### Which share of Cl replaced by F gives LiCl (rock salt) the wanted longitudinal speed of sound

For LiCl (rock salt), we vary the share of Cl replaced by F and calculate the longitudinal speed of sound with PBEsol in VASP until it meets 6.641 km/s, within 0.090 km/s. The available runs cover 0, 25, 50, 75 and 100 % and no other settings.

A first run at 0 % returns 5.571 km/s.

The opening run at the extreme setting falls short of the target. This leaves settings on one side only, and 25 % comes next, with a result of 5.821 km/s.

Continuing in the same direction, we run at 75 %, which returns 6.641 km/s.

This lies within the tolerance of the target, so the search ends here.